### A search over the biaxial strain in the (001) plane for a wanted mean nearest-neighbour distance of In2TeS (Fmmm)

For In2TeS (Fmmm), the biaxial strain in the (001) plane is to be found at which the mean nearest-neighbour distance comes to 2.829 Å ± 0.001 Å. Each setting is calculated with r2SCAN in VASP. Calculations are available only at the following settings: -1.6, -0.8, 0, +0.8 and +1.6 %.

The first run, at -1.6 %, gives 2.811 Å. Because stretching a crystal usually moves its atoms apart, a result that is too low tells us which side to search next. The protocol takes -0.8 % and obtains 2.820 Å. The last two runs, joined by a straight line, point to roughly 0.00 %. The closest setting that can be used is 0 %, and it yields 2.829 Å. The result lies close enough to the target of 2.829 Å, and the search stops after three runs.